Cd3Se2S (Cmc2_1): finding the share of Cd replaced by Mg for a given formation energy

The formation energy of Cd3Se2S (Cmc2_1) is to be brought to -1.302 eV/atom, within 0.040 eV/atom, by choosing the share of Cd replaced by Mg. Each run is a PBEsol calculation in VASP 6.6.1. Restrict the search to 0, 33.3, 66.7, 83.3 and 100 %, since these are the only settings at which runs can be carried out.

A first calculation at 66.7 % yields -1.041 eV/atom.

This is too high, and one run does not show which way to go, so a second run is made at 100 %. It gives -1.286 eV/atom. This is within the tolerance of the target, so the search ends here.